I look among 13 crystals that contain tin for one with a minimum direct gap of 0.78 eV, to within 0.10 eV. Each candidate is calculated in turn with r2SCAN in VASP 6.6.1. Earlier calculations give the following mean nearest-neighbour distance for the candidates:

```json
[
  {"candidate": "Ge3SnO7 (C2)", "mean nearest-neighbour distance (Å)": 1.8126},
  {"candidate": "SnPb7Se4S4 (Cmmm)", "mean nearest-neighbour distance (Å)": 3.0015},
  {"candidate": "CdSnO3 (Cm)", "mean nearest-neighbour distance (Å)": 2.0894},
  {"candidate": "Ba4Sn5PbO15 (P4/mmm)", "mean nearest-neighbour distance (Å)": 2.2294},
  {"candidate": "ZnCu2SnSe3S (P1)", "mean nearest-neighbour distance (Å)": 2.3636},
  {"candidate": "LaTaSn2O6 (R-3)", "mean nearest-neighbour distance (Å)": 2.1018},
  {"candidate": "Hf3SnO8 (C2/m)", "mean nearest-neighbour distance (Å)": 2.0716},
  {"candidate": "Si4SnC5 (Cm)", "mean nearest-neighbour distance (Å)": 1.9039},
  {"candidate": "Si5GeSn2 (P-42m)", "mean nearest-neighbour distance (Å)": 2.4453},
  {"candidate": "YNbNi2Sn2 (R3m)", "mean nearest-neighbour distance (Å)": 2.5516},
  {"candidate": "MgSnPbS3 (P3m1)", "mean nearest-neighbour distance (Å)": 2.7921},
  {"candidate": "K2SnI6 (P2_1/c)", "mean nearest-neighbour distance (Å)": 3.0429},
  {"candidate": "TiSn3Se4S4 (Cm)", "mean nearest-neighbour distance (Å)": 2.5516}
]
```

For crystals that contain tin, earlier results suggest that the minimum direct gap is mostly smaller where the mean nearest-neighbour distance is larger. I pick candidates on that basis. Run 1 is Hf3SnO8, giving 3.41 eV. Above target, so I go to SnPb7Se4S4, with a larger mean nearest-neighbour distance of 3.0015 Å, and get 0.20 eV. The linear estimate from the last two results is a mean nearest-neighbour distance of roughly 2.8335 Å. The closest remaining candidate is MgSnPbS3, at 2.7921 Å. Result: 0.81 eV. This crystal meets the target of 0.78 eV, and the search is over.